Finding a suitable formation energy among crystals of space group P3

One by one, 12 crystals of space group P3 are calculated with PBEsol in VASP 6.6.1, with the goal of finding a formation energy of −2.65 eV/atom within 0.08 eV/atom.

As a starting point, the following table gives the mean nearest-neighbour distance of each candidate, taken from earlier calculations.

| candidate | mean nearest-neighbour distance (Å) |
|---|---|
| BaLi2MgAsPO8 | 1.796 |
| Y6AlGaCd2S14 | 2.491 |
| HfSi2GeO8 | 1.657 |
| Li2MgPbAsPO8 | 1.781 |
| Zr2SiGeO8 | 1.728 |
| Hf4Ta5VSi6 | 2.605 |
| Na6S5O | 2.260 |
| CaLi2MgAsPO8 | 1.759 |
| TaNbCN | 2.101 |
| SrLi2MgAsPO8 | 1.776 |
| WSi2GeO8 | 1.658 |
| TaNbVN3 | 2.015 |

Earlier results for crystals of space group P3 show that those with a larger mean nearest-neighbour distance mostly have a higher formation energy. This trend guides the choice among the candidates. The search starts with Li2MgPbAsPO8, whose formation energy is found to be −2.11 eV/atom. This is too high, so a crystal with a smaller mean nearest-neighbour distance is chosen next: HfSi2GeO8, with a mean nearest-neighbour distance of 1.657 Å. It gives −2.67 eV/atom. At −2.67 eV/atom, HfSi2GeO8 satisfies the target, so the search stops here.